My question here is which of 12 films with (111) faces reaches a surface energy of 3.959 J/m², with a tolerance of 0.080 J/m². I answered it by calculating candidates one after another with PBEsol in Quantum ESPRESSO. The following table summarises the mean nearest-neighbour distance of each candidate, taken from calculations carried out earlier.

| candidate | crystal structure | film | mean nearest-neighbour distance (Å) |
|---|---|---|---|
| Cr(111) | bcc | 4.9 Å | 2.238 |
| Au(111) | bcc | 9.4 Å | 2.714 |
| Cu3Au(111) | Cu3Au type | 6.4 Å | 2.572 |
| AlPt3(111) | Cu3Au type | 4.5 Å | 2.633 |
| LiAu3(111) | Cu3Au type | 11.5 Å | 2.793 |
| ZnPt3(111) | Cu3Au type | 8.9 Å | 2.701 |
| CuRu3(111) | Cu3Au type | 6.5 Å | 2.596 |
| CrAu3(111) | Cu3Au type | 9.3 Å | 2.823 |
| TiCo3(111) | Cu3Au type | 8.2 Å | 2.455 |
| Al(111) | fcc | 9.3 Å | 2.830 |
| Ir(111) | fcc | 19.9 Å | 2.689 |
| TaCo3(111) | Cu3Au type | 6.2 Å | 2.487 |

In earlier results for films with (111) faces, the mean nearest-neighbour distance and the surface energy have mostly moved in opposite directions, a larger mean nearest-neighbour distance going with a lower surface energy. I follow this trend in picking the next candidate.

A first calculation, for ZnPt3(111), gives 1.738 J/m². As the value is too low, I went on to Cr(111), whose mean nearest-neighbour distance of 2.238 Å is smaller. The calculation gives 3.957 J/m². That matches the target of 3.959 J/m², and the search among the crystals is complete.